**Finding the biaxial strain in the (001) plane at which CsCdCl3 (cubic perovskite) reaches a given in-plane stress**

At what biaxial strain in the (001) plane does the in-plane stress of CsCdCl3 (cubic perovskite) reach −1.29 GPa, to within 0.20 GPa? We answer this with calculations using r2SCAN+D3(BJ) in VASP. Only the settings -3, -1.5, +1.5 and +3 % are open to calculation, so the search proceeds over this list alone.

Starting at −3 %, we find −2.77 GPa. At this stage the value is too low. It is known that more stretching needs more tensile stress, and so the setting +1.5 % should bring the value closer to the target. The run gives 1.04 GPa.

A straight line through the last two runs reaches the target at about −1.3 %. The nearest available setting is −1.5 %, and it gives −1.26 GPa. That is close enough to −1.29 GPa to meet the tolerance, and the search is therefore finished.